Ga3Co (P4_2/mnm): finding the strain along [001] under uniaxial stress that gives a chosen volume per atom

Which strain along [001] under uniaxial stress brings the volume per atom of Ga3Co (P4_2/mnm) to 15.210 Å³, within 0.005 Å³? Calculations with PBEsol, carried out in GPAW, settle this. The settings open to calculation are -1.5, -1, -0.5 and 0 %.

The search starts at 0 %, where the value is 15.284 Å³.

The value so far is too high. It is known that stretching a crystal usually gives it more volume. The next setting is therefore -0.5 %, on the side this points to. It gives 15.248 Å³.

The last two runs define a straight line. It meets the target at roughly -1.03 %, so the next run is at -1 %. The value is 15.213 Å³.

The result falls within the tolerance around the target. The search is complete after three runs.

The runs discussed so far are summarised in the table below, in the sequence in which they were performed.

| strain (%) | volume per atom (Å³) |
|---|---|
| 0 | 15.284 |
| -0.5 | 15.248 |
| -1 | 15.213 |